An effective hole mass of 1.56 mₑ, within 0.07 mₑ, is sought among 14 crystals of four elements. Candidates are calculated one after another with LDA in SIESTA. Earlier calculations provide the band gap of all candidates. They are collected in the table below.

```
candidate   structure  band gap (eV)
Li5GaTeN2      P4/mmm            0.5
TiSnPb2O6      P4/mmm            1.8
HfAg4Se2S2    P-42_1m            1.2
MgZn2CdSe4       P3m1            1.1
BaGeCO           P3m1            0.6
Mg2CdPbF8      I4/mmm            3.8
MnZnCdS3         Imm2            0.3
Nb2SbAsO8          P1            1.7
LiYNCl            R3m            3.4
LiIn3P2Te2      P-4m2            0.8
BaCaZr2O6       I-42m            3.7
ScSnSe2I        I-4m2            0.5
Zn4Te2SeS        Amm2            1.1
CaMg2CdS4          Cm            2.6
```

Earlier results for crystals of four elements suggest a rule. A larger band gap mostly comes with a larger effective hole mass. Candidates were chosen with this in mind.

1. First, MgZn2CdSe4 is tried. It gives an effective hole mass of 0.37 mₑ.
2. This lies below the target. A larger band gap is needed. LiYNCl has 3.4 eV and gives 1.56 mₑ.

This is the crystal that was looked for. No further crystals were checked.